The task was to find a crystal with a minimum direct gap of 1.604 eV, within 0.100 eV, among 10 crystals that contain zinc. Calculations used rev-vdW-DF2 in VASP, one crystal after another. We did not relax the structures here. That had been done earlier with PBE. The mean atomic mass did not need calculating. It was known for all candidates, as follows.

```
candidate           mean atomic mass (u)
ZnAs (Pbca)                           70
ZnCd2Te3 (P3m1)                      112
MgZnF4 (I4_1/amd)                     28
Zn2SeS (R3m)                          60
ZnTe (wurtzite)                       96
ZnSiN2 (R-3m)                         30
MgZnPbS3 (Imm2)                       66
ZnGeN2 (Pna2_1)                       42
ZnSiN2 (Pna2_1)                       30
Ba3Nb2ZnO9 (P-3m1)                    54
```

The choice followed earlier results for crystals that contain zinc. In these, the minimum direct gap was mostly smaller where the mean atomic mass was higher. The first candidate was ZnAs. Its minimum direct gap came out as 0.565 eV. Below the target. A crystal with a lower mean atomic mass was needed. We took ZnGeN2 (42 u), which gave 1.657 eV. This crystal met the target of 1.604 eV. The search ended.